This search aims to find which of 9 crystals that contain tantalum reaches a bulk modulus of 191 GPa, to within 6 GPa. The calculations use PET-OMAD-S in UPET 0.3.1, one crystal after another. The table below gathers the volume per atom of each candidate, taken from earlier calculations.

| candidate | structure | volume per atom (Å³) |
|---|---|---|
| TaSi | Cmmm | 15.39 |
| TaCuW2 | F-43m | 15.27 |
| TaW2CN2 | Amm2 | 10.39 |
| Ta4NbWC6 | P3m1 | 10.84 |
| Sc2Ta2AlGa3Si4 | C2 | 15.93 |
| ZrTa2N3 | P-62m | 11.58 |
| Ta2VSi6 | C222 | 13.75 |
| Ta2PC | P6_3/mmc | 13.25 |
| TaAs | rock salt | 17.73 |

For crystals that contain tantalum, previous calculations show that those with a larger volume per atom usually have a lower bulk modulus, and the search makes use of this trend. For Ta2PC, the first crystal tried, the result is 237 GPa. Being too high, the result points towards a larger volume per atom, so TaCuW2 is tried next. Its volume per atom is 15.27 Å³, and it yields 230 GPa. That is too high, so the next candidate should have a larger volume per atom: Sc2Ta2AlGa3Si4, with 15.93 Å³. It gives 122 GPa. A linear estimate places the target at a volume per atom of around 15.51 Å³, so the next candidate is TaSi, whose volume per atom is 15.39 Å³. It gives 189 GPa. This is within the tolerance of the target value, so this crystal is the answer.